# Searching crystals of space group Fddd for a wanted transverse speed of sound

Using MACE-MPA-0 in MACE, we calculate the transverse speed of sound of 9 crystals of space group Fddd one by one until we find a transverse speed of sound of 1.9 km/s within 0.1 km/s.

The mean nearest-neighbour distance of every candidate is already known from previous calculations. The values are collected here:

| candidate | mean nearest-neighbour distance (Å) |
|---|---|
| HfSi2 | 2.650 |
| In2Ru | 2.840 |
| SrMn2O4 | 2.021 |
| NbGe2 | 2.679 |
| LiAuTe | 2.697 |
| Ga2Ru | 2.581 |
| Al2Ru | 2.580 |
| K2Pd3Te4 | 2.905 |
| Rb2Pd3Te4 | 2.919 |

Among crystals of space group Fddd, a larger mean nearest-neighbour distance has so far mostly gone with a lower transverse speed of sound. This guides the choice of the next candidate.

1. The first candidate is NbGe2, and its transverse speed of sound comes out as 3.7 km/s.
2. The value exceeds the target, so Rb2Pd3Te4, with a larger mean nearest-neighbour distance of 2.919 Å, comes next and gives 1.0 km/s.
3. A linear estimate from the last two points suggests a mean nearest-neighbour distance near 2.839 Å. The closest remaining candidate is In2Ru, at 2.840 Å, which gives 1.9 km/s.

The search ends here, since this is the crystal we wanted.